## Finding the strain along [110] under uniaxial stress at which LaIn3 (Cu3Au type) reaches a given density

Consider LaIn3 (Cu3Au type). Calculations with PBEsol in the unnamed plane-wave code are used to find the strain along [110] under uniaxial stress at which its density equals 7.570 g/cm³, to within 0.009 g/cm³. Runs are available only at 0, +1.5, +3 and +4.5 %, and no intermediate settings may be used.

We begin at 0 % and obtain 7.703 g/cm³. At this stage the value is too high. It is known that stretching a crystal usually lowers its density, and so the setting +3 % should bring the value closer to the target. The run gives 7.592 g/cm³. That moved towards the target without reaching it, so the next run goes on to +4.5 % and yields 7.545 g/cm³. The search therefore ends without a setting that satisfies the tolerance. Between the neighbouring settings +3 % and +4.5 % the result passes through the target of 7.570 g/cm³, but neither run lands close enough to it. The best we can offer is +3 %, with 7.592 g/cm³. Interpolating linearly between the two results, we would expect to reach the target at about +3.7 %.